The aim is to find the thickness of a film with (100) faces giving LiGeBO4 (I-4) an ionisation energy of 7.159 eV, accurate to 0.010 eV. Each run is a PBE calculation in Quantum ESPRESSO. Only the settings 4.6, 6.8, 9.1 and 11.4 Å are available for runs.

The search begins with a run at 11.4 Å, giving 7.185 eV.

The first run used the setting at one end of the range, and its value came out too high. That leaves only the settings on one side, so 9.1 Å is tried next. It gives 7.161 eV. That is close enough to the target of 7.159 eV, and the search stops after two runs.